## Setting the density of Al2CoNi (P2_1) through the choice of pressure

The aim is the pressure that brings the density of Al2CoNi (P2_1) to 6.14 g/cm³, within 0.02 g/cm³. Calculations with PBEsol in the unnamed plane-wave code answer this. Computations were restricted to 0, 3, 6 and 9 GPa.

At 9 GPa, the first run yields 6.29 g/cm³.

As pressure raises the density and the result so far is too high, the search moves to 6 GPa, giving 6.20 g/cm³.

A linear estimate from the last two runs puts the target at about 4.0 GPa. The nearest setting available is 3 GPa, which gives 6.10 g/cm³.

No setting meets the tolerance. The target 6.14 g/cm³ lies between the results for the neighbouring settings 3 GPa and 6 GPa, and neither is close enough. The closest is 3 GPa, with 6.10 g/cm³. Linear interpolation reaches the target at about 4.2 GPa.